### Choice of pressure for a target minimum direct gap in HfSiO4 (I4_1md)

Problem: at which pressure does the minimum direct gap of HfSiO4 (I4_1md) reach 3.981 eV, within 0.005 eV? Calculations with r2SCAN in VASP answer this. Runs can be carried out at 0, 5, 10, 15 and 20 GPa and at no other setting.

The search begins at 0 GPa, where the value is 3.960 eV.
The first run used a setting at one end of the range, and its value was too low. Only settings on one side remain, so the next run uses 10 GPa. It gives 4.008 eV.
A line through the last two points meets the target at about 4.4 GPa. The run at 5 GPa, the nearest setting, yields 3.984 eV.
The tolerance is met, so no further run is needed.